# Searching crystals that contain selenium for a given minimum direct gap

Using the unnamed code with r2SCAN, the minimum direct gap is calculated for one of 9 crystals that contain selenium after another, until one comes within 0.09 eV of 1.12 eV. Each candidate's mean atomic mass is already available, as listed here.

\begin{tabular}{lrr}
\hline
candidate & structure & mean atomic mass (u) \\
\hline
MgSe & rock salt & 52 \\
LiNbSe2 & P6\_3/mmc & 64 \\
Tl3VSe4 & I-43m & 122 \\
SiSe2 & Ibam & 62 \\
PbSe & rock salt & 143 \\
ScAgSe2 & P-3m1 & 78 \\
BeSe & zinc blende & 44 \\
ZnSe & zinc blende & 72 \\
LuCuSe2 & R-3m & 99 \\
\hline
\end{tabular}

In earlier results for crystals that contain selenium, the ones with a higher mean atomic mass mostly had a smaller minimum direct gap. This serves as a guide for the search.

The first crystal calculated is BeSe. Its minimum direct gap is 5.04 eV. To bring the value down, a crystal with a higher mean atomic mass is needed. PbSe, with a mean atomic mass of 143 u, gives 0.67 eV. A linear estimate based on the last two results gives a mean atomic mass of about 133 u. Since Tl3VSe4 is nearest among those left, at 122 u, it is calculated next and gives 1.83 eV. After three runs, the search ends without a match. The results so far and the rule that guided the search point to a mean atomic mass between 122 u and 143 u, but none of the untried candidates falls in that range. The closest result was that of PbSe, at 0.67 eV.